## Screening crystals of space group Cmm2 that contain silicon for a given minimum optical phonon frequency

The task is to find, among 12 crystals of space group Cmm2 that contain silicon, one whose minimum optical phonon frequency is 98.6 cm⁻¹ to within 4.0 cm⁻¹. Each candidate is calculated in turn with PET-OMat-S in UPET. Earlier calculations provide the bulk modulus for all candidates, listed here.

<table>
<tr><th>candidate</th><th>bulk modulus (GPa)</th></tr>
<tr><td>TaWMo2Si8</td><td>198.73</td></tr>
<tr><td>Hf2SiGeO8</td><td>211.93</td></tr>
<tr><td>W2SiGeO8</td><td>223.95</td></tr>
<tr><td>SiGe2SnO8</td><td>205.21</td></tr>
<tr><td>Si5Sn2Pb</td><td>56.64</td></tr>
<tr><td>WSiGe2O8</td><td>227.58</td></tr>
<tr><td>Si5GeSn2</td><td>65.53</td></tr>
<tr><td>Si3Ge2SnC2</td><td>92.85</td></tr>
<tr><td>Si5GePb2</td><td>56.00</td></tr>
<tr><td>HfSiGe2O8</td><td>216.26</td></tr>
<tr><td>Si5Sn2C</td><td>81.14</td></tr>
<tr><td>Si5Sn3</td><td>60.22</td></tr>
</table>

The search is guided by a trend seen in earlier results for crystals of space group Cmm2 that contain silicon, where a higher bulk modulus mostly goes with a higher minimum optical phonon frequency.

We start with SiGe2SnO8. Its minimum optical phonon frequency is 129.7 cm⁻¹. Since we are above the target, we move to a lower bulk modulus. The candidate is Si3Ge2SnC2 (92.85 GPa), and it gives 62.1 cm⁻¹. Too low. We therefore choose TaWMo2Si8, with a higher bulk modulus of 198.73 GPa, and obtain 117.0 cm⁻¹. After three runs, the search ends without a match. The results so far, together with the rule that guided the search, place the wanted crystal at a bulk modulus between 92.85 GPa and 198.73 GPa, but none of the untried candidates falls in that range. The closest result was that of TaWMo2Si8, at 117.0 cm⁻¹.